Aim: among 13 crystals that contain silver, find one with a maximum zone-centre phonon frequency without LO shift of 232.15 cm⁻¹, within 10.00 cm⁻¹. Candidates are calculated one by one with PET-MAD-S 1.6 in UPET 0.3.1. From earlier calculations, the candidates have the following volumes per atom:

| candidate | structure | volume per atom (Å³) |
|---|---|---|
| CsRbInAgI6 | F-43m | 41.28 |
| Li2VAgO4 | P-6m2 | 12.21 |
| Li3Ag | Fm-3m | 16.52 |
| LaGa3Ag | I-4m2 | 20.27 |
| AlAg2Ir2As | P4mm | 16.96 |
| LaAgSO | P4/nmm | 18.73 |
| Li2Ag | P6/mmm | 15.92 |
| Al5AgTe8 | F-43m | 28.32 |
| Ag2SeBr6 | Fm-3m | 28.57 |
| Zr3Ag3Hg2 | Pmm2 | 20.18 |
| Ca2ZnAg | Amm2 | 26.57 |
| ZnCuAgPt | Pmm2 | 14.49 |
| Ag3SI | R3 | 23.95 |

Among crystals that contain silver, those whose volume per atom is larger have mostly shown a lower maximum zone-centre phonon frequency without LO shift in earlier results. The search uses this as a guide.

1. First candidate: Li2VAgO4, with a maximum zone-centre phonon frequency without LO shift of 790.97 cm⁻¹.
2. This is too high. The next candidate should have a larger volume per atom. CsRbInAgI6, at 41.28 Å³, gives 130.28 cm⁻¹.
3. The result is too low. Next comes Ag2SeBr6, whose volume per atom is smaller (28.57 Å³). It gives 236.12 cm⁻¹.

That matches the target of 232.15 cm⁻¹, so this is the crystal sought, found after three runs.